## Matching a required formation energy within crystals that contain magnesium

Out of 9 crystals that contain magnesium, I want one whose formation energy comes to −0.454 eV/atom within 0.070 eV/atom. The calculations use PBE in CP2K, and I do them for one candidate at a time.

I collected the mean nearest-neighbour distance of the candidates from earlier calculations in the following table.

| candidate | mean nearest-neighbour distance (Å) |
|---|---|
| MgZn2S3 (I-4m2) | 2.386 |
| MgHg2S3 (I-4m2) | 2.548 |
| Ca2MgZnPd (Imm2) | 2.865 |
| NaMgSb (P4/nmm) | 3.025 |
| Mg2PbSe2S (P-3m1) | 2.806 |
| SrMgMoPbO6 (I-4) | 2.100 |
| CaMgF4 (P4/mmm) | 2.266 |
| MgZn5S6 (Pmm2) | 2.373 |
| MgZn2Cd3O6 (C2) | 2.072 |

I picked the candidate using earlier results for crystals that contain magnesium, where the formation energy is mostly higher when the mean nearest-neighbour distance is larger. The first candidate is MgZn2Cd3O6, with a formation energy of −1.329 eV/atom. The value lies below the target, which points to a larger mean nearest-neighbour distance. The next candidate is MgZn5S6, with 2.373 Å, and it yields −0.926 eV/atom. From the last two runs, a straight line reaches the target at a mean nearest-neighbour distance of about 2.726 Å. I took Mg2PbSe2S (2.806 Å), the nearest one left, and got −0.995 eV/atom. The rule of thumb fails for Mg2PbSe2S, whose result is further from the target. I note that mean nearest-neighbour distance is not decisive and go on. Since the result is below the target, I picked a crystal with a larger mean nearest-neighbour distance: NaMgSb, at 3.025 Å. It gives −0.501 eV/atom. This is the crystal I was looking for, so the search ends here.